# Finding the share of Sn replaced by Ge that gives Si3Sn (Fmm2) a target density

The question is which share of Sn replaced by Ge brings the density of Si3Sn (Fmm2) to 3.14 g/cm³ within 0.02 g/cm³. I calculate this with PET-MAD-S 1.6 in UPET 0.3.1. Only the settings 0, 33.3, 66.7 and 100 % can be calculated here.

My first run is at 0 % and yields 3.40 g/cm³. At the extreme setting used first, the computed value is too high. The remaining settings lie on a single side, and 33.3 % is taken next. It gives 3.28 g/cm³.

Drawing a straight line through the last two results, I expect the target at about 72 %. At 66.7 %, the nearest setting, I get 3.13 g/cm³. This result is within the tolerance, which ends the search after three runs.